Search over biaxial strain in the (0001) plane for the minimum direct gap of Al2O3 (R3m)

At which biaxial strain in the (0001) plane does the minimum direct gap of Al2O3 (R3m) reach 6.8 eV, within 0.1 eV? Calculations with PBE0@PBE in GPAW answer this. Before these calculations, all structures had been relaxed with PBE. Values are available at -3, -2, -1 and 0 %. Other settings have no entries.

We start at 0 %. This gives 6.4 eV. The first run used a setting at one end of the range. Its result was too low. Only settings on one side are left. The next run uses -2 % and gives 6.8 eV. This is close enough to 6.8 eV. The search is complete.